We seek the strain along [001] under uniaxial stress for which the calculated volume per atom of SrS (rock salt) equals 27.924 Å³ within 0.020 Å³. All runs use MACE-MPA-0 in MACE. The setting can take only the values -1, -0.5, 0, +0.5 and +1 %, and each run uses one of these.

The search starts at +1 %. The result there is 28.026 Å³. The current value is too high, and stretching a crystal usually gives it more volume. Accordingly, +0.5 % is chosen next. It gives 27.929 Å³. Since this value is within the tolerance, no further run is needed. In total, the search took two runs.